Here is our question. At which pressure does the lattice parameter c of SiC (P6_3mc) reach 9.96 Å, within 0.01 Å? We answer it with PET-MAD-S 1.6 calculations in UPET 0.3.1. Keep in mind that only a few settings are available. They are 0, 2.5, 5, 7.5 and 10 GPa.

Our starting point is 0 GPa. There the calculation gives 10.08 Å. The current value is too high. Here the physics helps, since pressure usually shortens the lattice parameters. The next setting is therefore 5 GPa. It gives 10.00 Å.

From the last two runs, a linear estimate gives about 7.5 GPa. The nearest available setting is 7.5 GPa. It yields 9.96 Å. We have hit the target within the tolerance. The search is over.